### A target band gap among crystals that contain arsenic

The workflow calculates the band gap of 11 crystals that contain arsenic, one at a time. It stops when a result lies within 0.05 eV of 0.69 eV. The calculations use PBEsol in GPAW.

Each candidate's mean atomic mass is available before the search starts. The values are as follows.

| candidate | structure | mean atomic mass (u) |
|---|---|---|
| CaMn2AsP | I4mm | 51.2 |
| GaAl3As4 | Pmm2 | 56.3 |
| AlGaInAs2P | Pm | 65.4 |
| Al3GaSbAs3 | Ima2 | 62.1 |
| TaCu3As2I2 | Cm | 96.9 |
| AgAsF4 | Cmmm | 43.1 |
| Al4GaAs5 | Cm | 55.2 |
| Ca3BiAs2P | P-6m2 | 72.9 |
| Al2In2As3P | Cm | 67.4 |
| K2GeAs2 | Ibam | 60.1 |
| Ga3SbAs2 | C222_1 | 80.1 |

The choice of candidates is guided by earlier results for crystals that contain arsenic. In these, the band gap is mostly smaller when the mean atomic mass is higher.

GaAl3As4 is calculated first. It gives 1.35 eV. Since the value is too high, the next crystal needs a higher mean atomic mass. Ca3BiAs2P has a mean atomic mass of 72.9 u. Its calculated value is 0.00 eV. A linear estimate from the last two results points to a mean atomic mass of about 64.4 u. The closest remaining candidate is AlGaInAs2P, with 65.4 u. Its result is 0.69 eV. Its result matches the target of 0.69 eV within the tolerance. This crystal is the one sought.